Task: find the pressure at which HfPbSO2 (P4/mmm) has a lattice parameter c of 5.09 Å (tolerance 0.01 Å). Calculations are run with PET-OMAD-S in UPET 0.3.1. No settings other than 0, 2.5, 5, 7.5 and 10 GPa can be run.

Run 1, at 2.5 GPa: 5.04 Å.

The value so far is too low. Since pressure usually shortens the lattice parameters, the next setting was taken on the side this indicates: 0 GPa, which gave 5.10 Å. This meets the target of 5.09 Å within the tolerance. No further runs were made.